One of 9 crystals of two elements with a maximum zone-centre phonon frequency without LO shift of 180.7 cm⁻¹, within a tolerance of 6.0 cm⁻¹, is sought. The candidates are calculated in turn with r2SCAN, using the unnamed plane-wave code.

For each candidate, the mean nearest-neighbour distance has already been calculated. The values are given below.

```
candidate     structure  mean nearest-neighbour distance (Å)
Ni3Ge        Cu3Au type                                2.498
Co3As             Pm-3n                                2.335
SrSi2          I4_1/amd                                2.612
HfZn2       cubic Laves                                2.723
InSb           wurtzite                                2.836
Pt2Si      antifluorite                                2.467
MgAu          CsCl type                                2.832
Al3Ag             P-6m2                                2.828
CaSe          rock salt                                2.967
```

Earlier results for crystals of two elements show that those with a larger mean nearest-neighbour distance mostly have a lower maximum zone-centre phonon frequency without LO shift. This is used to guide the choice of candidates. As the first candidate, Ni3Ge is taken. Its maximum zone-centre phonon frequency without LO shift comes out as 296.8 cm⁻¹. Since the value exceeds the target, a candidate with a larger mean nearest-neighbour distance is chosen, namely Al3Ag (2.828 Å). The calculation yields 327.4 cm⁻¹. The result for Al3Ag moved away from the target, contrary to the rule of thumb, so the mean nearest-neighbour distance evidently does not account for everything. The search is continued. A crystal with a larger mean nearest-neighbour distance is needed because the last value is too high. The choice falls on CaSe (mean nearest-neighbour distance 2.967 Å), which gives 179.8 cm⁻¹. After three runs, CaSe is found to meet the target, with 179.8 cm⁻¹.